This entry searches 8 crystals of space group P-3m1 that contain selenium for one with a density of 5.5 g/cm³, within 0.1 g/cm³. Each candidate is calculated in turn with LDA in CP2K. Below is the mean atomic mass of each candidate, known beforehand.

<table>
<tr><th>candidate</th><th>mean atomic mass (u)</th></tr>
<tr><td>In2Se2S</td><td>83.9</td></tr>
<tr><td>Cd5PbSe6</td><td>103.6</td></tr>
<tr><td>Al2SeS</td><td>41.2</td></tr>
<tr><td>Ti3SnSe8</td><td>74.5</td></tr>
<tr><td>Ga2SeS</td><td>62.6</td></tr>
<tr><td>Ge2Sb2Se5</td><td>87.1</td></tr>
<tr><td>TiTeSe</td><td>84.8</td></tr>
<tr><td>In2SeS</td><td>85.2</td></tr>
</table>

In earlier results for crystals of space group P-3m1 that contain selenium, the ones with a higher mean atomic mass mostly had a higher density as well. This serves as a guide for the search.

The search starts with Ga2SeS, which gives 4.7 g/cm³.

To bring the value up, a crystal with a higher mean atomic mass is needed. In2Se2S, with a mean atomic mass of 83.9 u, gives 5.9 g/cm³.

From a straight line through the last two points, the target corresponds to a mean atomic mass of roughly 76.8 u. Among the remaining crystals, Ti3SnSe8 with 74.5 u comes closest. It gives 5.7 g/cm³.

After three runs, the search ends without a match. The results so far and the rule that guided the search point to a mean atomic mass between 62.6 u and 74.5 u, but none of the untried candidates falls in that range. The closest result was that of Ti3SnSe8, at 5.7 g/cm³.